Among 11 rhenium-doped crystals, we look for one with a maximum gap near the Fermi level within 0.1 eV of 1.0 eV. Calculations with HSE06 in the unnamed code are run for one candidate at a time.

For each candidate the change in volume per atom is already known from earlier calculations:

```
candidate   crystal structure                      defect  change in volume (%)
SnS2                    Fd-3m  Re-doped, cell of 24 atoms                 −1.11
Si3N4                    P31c  Re-doped, cell of 28 atoms                  3.06
TaNO                     C2/m  Re-doped, cell of 36 atoms                 −0.20
InP                  wurtzite  Re-doped, cell of 36 atoms                 −1.44
SnS                      Pnma  Re-doped, cell of 32 atoms                 −1.00
InCuSe2                 I-42d  Re-doped, cell of 32 atoms                 −1.68
ZrO2                 P4_2/nmc  Re-doped, cell of 48 atoms                 −1.16
SiO2                 P4_2/mnm  Re-doped, cell of 48 atoms                  2.58
Cu2ZnSnSe4              I-42m  Re-doped, cell of 40 atoms                 −1.06
GeTe                      R3m  Re-doped, cell of 54 atoms                 −1.65
SiC                    P6_3mc  Re-doped, cell of 32 atoms                  2.16
```

In rhenium-doped crystals, as earlier results show, the maximum gap near the Fermi level is mostly larger where the change in volume per atom is larger. This points to which candidate to take. We begin with Re-doped SnS. Its maximum gap near the Fermi level comes out as 0.5 eV. To bring the value up, we pick a crystal whose change in volume per atom is larger: Re-doped SiC, at 2.16 %. The result is 1.0 eV. This crystal meets the target of 1.0 eV within the tolerance, so it is the one we wanted.